Matching a wanted volume per atom within crystals that contain tin

One candidate at a time, PBE calculations in VASP give the volume per atom of 13 crystals that contain tin, until one reaches 32.992 Å³ within 0.800 Å³. Each candidate's mean atomic mass is already available, as listed here.

```
candidate           mean atomic mass (u)
GeSn2Pb3 (Cm)                      155.3
Tm2NiSn4 (Cmcm)                    124.5
GeSn4Te4Se (R3m)                   113.7
GaAgSn (R3m)                        98.8
SrCaSnPbO6 (Cm)                     55.0
TiSnS4 (Imma)                       49.1
Si6GeSn (P1)                        45.0
In3Cu2Au2Sn (Pmm2)                 123.0
CaCdSn6S8 (P-42m)                   70.1
PrNiSn3 (Cmcm)                     111.1
Si3SnC4 (P3m1)                      31.4
SnPb4Se5 (R-3m)                    134.2
GeSnBi4Te8 (C2/m)                  146.3
```

Previous work on crystals that contain tin shows that their mean atomic masses and volumes per atom mostly increase together, which guides the selection.

For Si6GeSn, calculated first, the result is 22.488 Å³. The last value is too low. A higher mean atomic mass points to GaAgSn, at 98.8 u, which gives 21.945 Å³. For GaAgSn the value went the wrong way, although the rule of thumb suggested otherwise. The mean atomic mass alone does not decide the outcome. To raise the result, we choose GeSnBi4Te8, whose mean atomic mass of 146.3 u is higher. The calculation gives 32.923 Å³. Its value matches the target of 32.992 Å³ within the tolerance, so this is the crystal the search looked for.